# Choice of the biaxial strain in the (0001) plane for a wanted minimum direct gap in Al3InN4 (P3m1)

For Al3InN4 (P3m1), a minimum direct gap of 1.22 eV is wanted, within 0.02 eV. The biaxial strain in the (0001) plane that gives it is found from PBEsol calculations in VASP 6.6.1. Available settings: -2, -1, 0, +1 and +2 %. No other settings can be run.

The first run is made at 0 %. It gives 1.15 eV. This result is too low. To find the direction, a second run is needed. At -1 %, it gives 1.07 eV. From a linear estimate, the target is expected near +0.9 %. So +1 % is used, as the closest setting. The result is 1.22 eV. This is within the tolerance, and the search ends.